Among 16 crystals of four elements I want to find one with a minimum direct gap of 0.73 eV, within 0.10 eV. The minimum direct gap is computed with WC in GPAW for one candidate after another. The geometries used here come from an earlier relaxation with PBEsol, which is a different method. What I have to start with is the mean atomic mass of each candidate, listed below.

| candidate | structure | mean atomic mass (u) |
|---|---|---|
| NaLaTi2O6 | I-42m | 35.36 |
| Zn5PbTe5Se | P3m1 | 104.26 |
| ZrSi3Ge2N8 | C2 | 30.91 |
| K2HBrO | P2_1/m | 35.02 |
| Si2GeSnO8 | Imm2 | 31.29 |
| Fe2SbAsS2 | P-1 | 62.08 |
| ZnGe2SnN4 | Cm | 48.17 |
| NaLiAl2O4 | C2/m | 18.49 |
| ScAlCu2O4 | C2/m | 32.88 |
| Al2GaAsP2 | I-4m2 | 43.43 |
| MgCd3Sn4O8 | P3m1 | 60.27 |
| YAl2GaN4 | Pm | 33.58 |
| ZnCu2SiS4 | Pmn2_1 | 43.60 |
| LaZn2SbO6 | R-3 | 48.74 |
| Al2GaInN4 | Pm | 36.82 |
| Al3InAs3P | Cm | 56.44 |

Among crystals of four elements, a higher mean atomic mass has mostly gone with a smaller minimum direct gap in earlier results, so I let that steer the search.

1. My first choice is LaZn2SbO6, with a result of 2.80 eV.
2. The result is too high. The next candidate should have a higher mean atomic mass, so I take Fe2SbAsS2, with 62.08 u, and obtain 0.71 eV.

That is within the tolerance, so this is the crystal I was looking for.